The question addressed here is which biaxial strain in the (0001) plane gives Ti3Pd3Si2Ge (P-62m) a density of 7.192 g/cm³, to within 0.010 g/cm³. Runs are carried out with PBE in VASP. Runs may be carried out at -3.6, -2.4, -1.2 and 0 %, and at no other settings.

Run one is made at 0 % and gives 7.113 g/cm³. It is known that stretching a crystal usually lowers its density. With the present value too low, the search therefore moves to −2.4 %, which returns 7.274 g/cm³. Fitting a straight line to the last two results puts the target at roughly −1.2 %. The closest setting that can be used is −1.2 %, and it gives 7.188 g/cm³. The result is within tolerance, which concludes the search.